Calculations with PBEsol in VASP are used to locate the pressure at which the entropy at 298 K of Cu3Pt (Cu3Au type) equals 33.41 J/(K·mol of atoms) to within 0.05 J/(K·mol of atoms). Runs are available only at 0, 1.5, 3 and 4.5 GPa.

Run 1 at 0 GPa: 33.80 J/(K·mol of atoms).

A run at one limit of the range gave a value that is too high. The search can only move inward from there. Next comes 3 GPa, with a result of 33.08 J/(K·mol of atoms).

The last two results, joined by a straight line, point to about 1.6 GPa. We run the nearest available setting, 1.5 GPa, and obtain 33.43 J/(K·mol of atoms).

This meets the target of 33.41 J/(K·mol of atoms) within the allowed deviation. No further runs are needed.